Among 13 crystals that contain arsenic, one is sought whose effective electron mass equals 0.059 mₑ within 0.010 mₑ. Each candidate is calculated in turn with PBEsol in SIESTA. The following table summarizes the band gap of the candidates, as obtained in earlier calculations.

| candidate | structure | band gap (eV) |
|---|---|---|
| Pb2SbAs3O12 | P312 | 1.93 |
| Pb2Sb3AsO12 | P312 | 1.89 |
| B5SbAs4 | R3m | 0.77 |
| Al2Ga2BiAs3 | Fmm2 | 0.32 |
| KLaAsCl | R3m | 1.80 |
| Al2BAsP2 | P3m1 | 0.91 |
| Al2Ga3Sb3AsP | Cm | 0.38 |
| AlGa3SbAs3 | Pm | 0.32 |
| Mg3As2 | Pn-3m | 0.53 |
| Al5Sb2As3 | R3m | 0.59 |
| Al5As3P2 | R3m | 1.29 |
| Al2BAsP2 | I-4m2 | 0.58 |
| Al2InAsP2 | P3m1 | 0.70 |

The choice is guided by earlier results for crystals that contain arsenic, in which a larger band gap was mostly accompanied by a larger effective electron mass.

The first calculation is made for Al2BAsP2 (P3m1) and yields 0.334 mₑ.

The value exceeds the target. The next choice is Al2Ga2BiAs3, which has a smaller band gap of 0.32 eV, and the calculation gives 0.028 mₑ.

From the last two results, a linear estimate puts the target at a band gap of about 0.38 eV. The best match among the remaining candidates is Al2Ga3Sb3AsP, with 0.38 eV. It gives 0.063 mₑ.

Since this result is within the tolerance of the target value, the search among the candidates is complete.